## Selecting by electron affinity among films with (100) faces that contain oxygen

My question here is which of 8 films with (100) faces that contain oxygen reaches an electron affinity of 3.83 eV, with a tolerance of 0.05 eV. I answered it by calculating candidates one after another with LDA in Quantum ESPRESSO 7.5. Before these calculations, I relaxed the structures with a different method, PBEsol. I begin with the band gap of the candidates, known from earlier calculations and given in the table below.

| candidate | crystal structure | film | band gap (eV) |
|---|---|---|---|
| GaInO3(100) | C2/m | 12.7 Å | 1.76 |
| Zr3S2O4(100) | – | 8 Å, S at the surface | 1.25 |
| SiGeO4(100) | P-42_1m | 8.6 Å | 2.94 |
| SiO2(100) | rutile | 6.3 Å | 4.50 |
| ZrO2(100) | – | 8 Å, O at the surface | 3.50 |
| HfO2(100) | rutile | 9.6 Å | 4.16 |
| Nb2O5(100) | C2/m | 6.4 Å | 1.96 |
| Hf5S2O8(100) | – | 12 Å, S at the surface | 1.38 |

Earlier results for films with (100) faces that contain oxygen show that those with a larger band gap mostly have a smaller electron affinity. I use this to guide the choice of the next candidate.

A first calculation, for Zr3S2O4(100), gives 5.49 eV. This is too high, so I turned to a crystal with a larger band gap: HfO2(100), whose band gap is 4.16 eV. It gives 3.84 eV. This is the crystal I was looking for, so the search ends here, after two runs.